Screening crystals with the Heusler structure for a set value of Fermi velocity

Candidates from a set of 11 crystals with the Heusler structure are calculated in turn, with AM05 in Quantum ESPRESSO 7.5, until one has a Fermi velocity within 0.30 ×10⁵ m/s of 12.17 ×10⁵ m/s. The geometries come from an earlier relaxation with PBEsol.

Listed below is the mean atomic mass, already available, for each candidate.

```
candidate  mean atomic mass (u)
Cu2PdSn                    88.1
MnGaCo2                    60.6
NiCu2Sn                    76.1
GaFeCo2                    60.9
VCo2Si                     49.2
Fe2RuPb                   105.0
CrCo2Si                    49.5
GaFe2Ru                    70.6
Cu2AgSn                    88.4
ZrGaCo2                    69.7
CrGaCo2                    59.9
```

Among crystals with the Heusler structure, a higher mean atomic mass has mostly gone with a higher Fermi velocity in earlier results. The choice of candidates follows this.

The first candidate is CrGaCo2. Its Fermi velocity comes out as 1.23 ×10⁵ m/s.

The result falls short of the target. The next candidate should have a higher mean atomic mass, and Cu2AgSn, at 88.4 u, is chosen. It yields 12.05 ×10⁵ m/s.

This is the crystal sought. The search ends after two runs.